Which of 11 crystals that contain caesium has a band gap of 0.99 eV, within 0.20 eV? We calculate the band gap with PBEsol in FLEUR, one candidate at a time. The structures used here come from an earlier relaxation with r2SCAN.

The table below lists the mean atomic mass of each candidate, which is already known.

| candidate | structure | mean atomic mass (u) |
|---|---|---|
| CsKNb2O6 | R3m | 45.4 |
| Cs2Sn2O3 | R-3m | 78.7 |
| Cs2NaAlF6 | Fm-3m | 43.0 |
| Cs2TeBr6 | Fm-3m | 97.0 |
| Cs2NaBiCl6 | Fm-3m | 71.0 |
| CsF | rock salt | 76.0 |
| CsAu | CsCl type | 164.9 |
| CsCaBr3 | cubic perovskite | 82.5 |
| Cs2HgO2 | I4/mmm | 99.7 |
| Cs2KInI6 | Fm-3m | 118.1 |
| Cs2LiInCl6 | R-3m | 60.0 |

For crystals that contain caesium, earlier results point to an opposite trend: a higher mean atomic mass mostly means a smaller band gap. That trend guides our choice. We begin with CsKNb2O6, which gives 2.81 eV. We are too high, which points to a crystal with a higher mean atomic mass. With 78.7 u, Cs2Sn2O3 fits, and it gives 0.94 eV. This crystal matches the target of 0.99 eV, so the search ends after two runs.